## Finding the strain along [001] under uniaxial stress that gives Al2Au (antifluorite) a wanted volume per atom

We want to find the strain along [001] under uniaxial stress at which Al2Au (antifluorite) attains a volume per atom of 18.26 Å³, to within 0.01 Å³. This is done with a series of calculations using PBEsol in SIESTA 5.4.2. The calculations, however, can only be carried out at -1.6, -0.8, 0, +0.8 and +1.6 %, and at no other settings.

Starting at 0 %, we obtain 18.29 Å³. The result up to this point is too high. It is known that stretching a crystal usually gives it more volume, so the setting has to be shifted accordingly, and with -0.8 % the calculation gives 18.26 Å³. The result is close enough to the target value of 18.26 Å³ to fall within the tolerance, and the search is complete after two runs.